The question here is which of 14 crystals that contain aluminium reaches a density of 2.443 g/cm³, within 0.100 g/cm³. Candidates are calculated one after the other with rev-vdW-DF2, using CP2K.

The search uses the mean atomic mass of each candidate, already known and given in this table.

| candidate | mean atomic mass (u) |
|---|---|
| AlGaIn2As2P2 (Fmm2) | 67 |
| Hf2AlC (P6_3/mmc) | 99 |
| ScAl4InN6 (Cm) | 29 |
| AlBN2 (P-62m) | 16 |
| Al2PN (P-6m2) | 25 |
| SrAlGe (P-6m2) | 62 |
| Sc2AlGaN4 (P2/m) | 30 |
| SrAlSiH (P3m1) | 36 |
| Al2B2SbN3 (P-6m2) | 30 |
| AlIn3Sb2N2 (Cmm2) | 80 |
| Al2In2AsN3 (P3m1) | 50 |
| Al3InP3N (Pmm2) | 38 |
| Al3GaInB3N8 (Pm) | 26 |
| Ti3Nb3Al2C4 (P-3m1) | 44 |

For crystals that contain aluminium, the mean atomic mass and the density have mostly risen together in earlier results. Those with a higher mean atomic mass tend to have a higher density, and this guides the choice. The first candidate is Ti3Nb3Al2C4, and its density comes out as 5.536 g/cm³. The last result is too high, so a crystal with a lower mean atomic mass is next: AlBN2, whose mean atomic mass is 16 u. It gives 2.440 g/cm³. This is the crystal that was looked for, found after two runs.